Among 12 crystals of space group Cm, we look for one with a mean nearest-neighbour distance of 2.379 Å, within 0.030 Å. Each candidate is calculated in turn with LDA in SIESTA 5.4.2. Below, the mean atomic mass is listed for each candidate. These values are already known.

| candidate | mean atomic mass (u) |
|---|---|
| TaNb3N4O4 | 48.31 |
| Nb2W2TeSe4S3 | 91.10 |
| In4As2PN | 81.76 |
| Cs2Ge2Br3Cl3 | 75.71 |
| TaNbWMoAs8 | 96.09 |
| TaWO3 | 82.56 |
| In4NiAg6Au | 113.51 |
| Al3SbPN | 41.28 |
| Cd4TeSe2S | 95.91 |
| GaAgTeSe | 96.04 |
| Mg2GeSe2O2 | 44.45 |
| Si2Ge2Sn | 64.03 |

Previous work on crystals of space group Cm shows that their mean atomic masses and mean nearest-neighbour distances mostly increase together, which guides the selection. For In4NiAg6Au, calculated first, the result is 2.793 Å. The result is above the target. We turn to In4As2PN, whose mean atomic mass is lower at 81.76 u, and obtain 2.377 Å. The search stops here, since this crystal meets the requirement. It took two runs.